# Which share of Ga replaced by Al gives Ga5InN6 (Pm) the wanted density

This entry records a search over share of Ga replaced by Al for Ga5InN6 (Pm). The target is a density of 4.103 g/cm³, within 0.100 g/cm³, and each run is a TPSS calculation in VASP. The available runs cover 0, 40, 60, 80 and 100 % and nothing in between.

The run at 60 % comes out at 4.957 g/cm³. Since the result is too high and one point gives no direction, I add a run at 80 %. It gives 4.521 g/cm³. The linear estimate from the last two points is 99 %. I take 100 % as the nearest available setting. It gives 4.070 g/cm³. That is close enough, so no further runs were needed.